The estimated Vickers hardness of 11 crystals of space group R3m is calculated one candidate after another with PBE in VASP, until one is within 0.2 GPa of 6.9 GPa.

From earlier calculations, the mean nearest-neighbour distance of each candidate is known. The values are given in the following table.

```
candidate	mean nearest-neighbour distance (Å)
AlBSbP	2.163
Ga2AsP	2.412
Al2AsP	2.410
Ga2In3Sb2As3	2.631
AlGaIn2Sb4	2.740
Si9Sn	2.384
Ga5As2P3	2.407
Si6GeSn	2.422
Al4As3P	2.442
In2AsP	2.607
Al2In3As4P	2.524
```

For crystals of space group R3m, earlier results indicate that the estimated Vickers hardness is mostly lower when the mean nearest-neighbour distance is larger. This rule guided the next choice. The search begins with Al2AsP, which gives 6.5 GPa. Since the value is too low, the next candidate should have a smaller mean nearest-neighbour distance. Si9Sn (2.384 Å) is chosen and gives 7.5 GPa. Because the result is too high, Ga5As2P3 is calculated next, as its mean nearest-neighbour distance of 2.407 Å is larger. It gives 7.0 GPa. With this result the search is complete: this crystal is the one required.